### Finding the pressure that gives Al3B5N8 (P3m1) a chosen density

We seek the pressure at which Al3B5N8 (P3m1) has a density of 2.706 g/cm³, to within 0.010 g/cm³, and determine it with PBE+D3(BJ) calculations in VASP 6.6.1. Only a discrete set of settings can be examined here, namely 0, 1, 2 and 3 GPa.

A first calculation at 2 GPa yields 2.686 g/cm³.

The value so far is too low. Since pressure raises the density, the next setting lies on the side that corrects this, and it is 3 GPa. It gives 2.736 g/cm³. The available settings do not allow the target of 2.706 g/cm³ to be met within the tolerance. The two neighbouring settings 2 GPa and 3 GPa bracket it, and 2 GPa comes nearer, with 2.686 g/cm³. A straight line between their results meets the target at about 2.4 GPa.